### A crystal with a target Debye temperature among crystals of two elements

I searched 11 crystals of two elements for a Debye temperature of 191.12 K, with a tolerance of 20.00 K, calculating one candidate at a time with PBEsol in the unnamed code.

From earlier calculations I already had the volume per atom of each candidate:

| candidate | structure | volume per atom (Å³) |
|---|---|---|
| CoSi2 | fluorite | 12.493 |
| Ga7In | I4/mmm | 18.815 |
| YS | rock salt | 20.346 |
| TaSi2 | Fddd | 14.363 |
| WMo3 | Fm-3m | 15.420 |
| InSb | zinc blende | 34.624 |
| LaS | rock salt | 24.461 |
| PtSb | NiAs type | 20.596 |
| WMo | P4/mmm | 15.505 |
| InBi | zinc blende | 37.946 |
| TiSi2 | Fddd | 13.788 |

In earlier results for crystals of two elements, the ones with a larger volume per atom mostly had a lower Debye temperature, which is what I used here. I began with WMo. Its Debye temperature comes out at 402.69 K. Since the value is too high, the next choice is LaS, whose volume per atom is larger at 24.461 Å³. The result is 313.16 K. A linear estimate from the last two results gives a volume per atom of roughly 36.669 Å³, so I went with InBi (37.946 Å³), the closest left, and got 141.48 K. A straight line through the last two results puts the target at a volume per atom of about 34.047 Å³. Of the candidates left, InSb comes nearest with 34.624 Å³, and it gives 195.03 K. So this crystal is the answer, after four runs.